Searching crystals that contain titanium for a wanted value of density of states near the Fermi level

The exercise asked which of 12 crystals that contain titanium had a density of states near the Fermi level of 0.296 states/eV per atom, within 0.040 states/eV per atom. The density of states near the Fermi level was calculated with LDA in GPAW 26.7.0, one candidate at a time.

Earlier calculations had given the mean nearest-neighbour distance for every candidate. These values are collected in the following table.

| candidate | mean nearest-neighbour distance (Å) |
|---|---|
| YTi2Ga4 (I4/mmm) | 2.66 |
| HfTiN2 (P-6m2) | 2.15 |
| YTiGe (P4/nmm) | 2.77 |
| TiMnPb2O6 (P4/mmm) | 2.05 |
| ZrTiSi2 (Pmc2_1) | 2.51 |
| TiMo3N4 (P-3m1) | 2.12 |
| TiTaCu2 (Heusler) | 2.62 |
| Zr2TiC3 (I4/mmm) | 2.20 |
| TiCrCN (P4/mmm) | 2.03 |
| TiS2 (P6_3mc) | 2.38 |
| Ti2MnAl2FePt2 (P-4m2) | 2.57 |
| TiAlCuPt (F-43m) | 2.61 |

The choice was guided by earlier results for crystals that contain titanium: among them, a larger mean nearest-neighbour distance mostly came with a higher density of states near the Fermi level. A first run was made for TiMnPb2O6, giving 0.146 states/eV per atom. The last value fell short of the target, so HfTiN2, with its larger mean nearest-neighbour distance of 2.15 Å, was calculated next, giving 0.262 states/eV per atom. This crystal fell within the tolerance, so the search was complete after two runs.